Which of 9 crystals of space group Cm has a minimum direct gap of 0.594 eV, within 0.050 eV? The minimum direct gap is calculated with rev-vdW-DF2 in VASP, one candidate at a time.

For each candidate, the volume per atom is known from earlier calculations:

| candidate | volume per atom (Å³) |
|---|---|
| GeBiSbS4 | 23.938 |
| Al3PSeS2 | 22.911 |
| Ga4Se3S | 24.101 |
| Al4Se3S | 24.239 |
| B5SbN6 | 11.357 |
| Sb4Te3S3 | 28.352 |
| Mg2CdGeO4 | 12.750 |
| Ge3Sn5O8 | 16.867 |
| In4Se3S | 29.034 |

For crystals of space group Cm, earlier results link the volume per atom to the minimum direct gap: where the volume per atom is larger, the minimum direct gap is mostly smaller. The choice of candidates follows this. The first candidate is Al4Se3S, with a minimum direct gap of 1.507 eV. The result exceeds the target. In4Se3S, whose volume per atom is larger at 29.034 Å³, follows and gives 0.300 eV. A straight line through the last two results puts the target at a volume per atom of about 27.866 Å³. Sb4Te3S3 comes nearest among those left, at 28.352 Å³, and gives 0.567 eV. This is the crystal that was looked for, and the search ends.